We want to know at which biaxial strain in the (001) plane the density of Co2NiPtGe8 (C2/m) comes to 8.257 g/cm³, allowing a deviation of 0.007 g/cm³. Calculations with PET-OMat-S in UPET 0.3.1 give the answer. Calculations are available at -0.8, 0, +0.8 and +1.6 % and at no other settings.

As a starting point, we take 0 %. The result is 8.211 g/cm³. At this point the value is too low. It is known that stretching a crystal usually lowers its density, so the search moves to -0.8 %. The result there is 8.255 g/cm³. This is within the tolerance, so the search ends after two runs.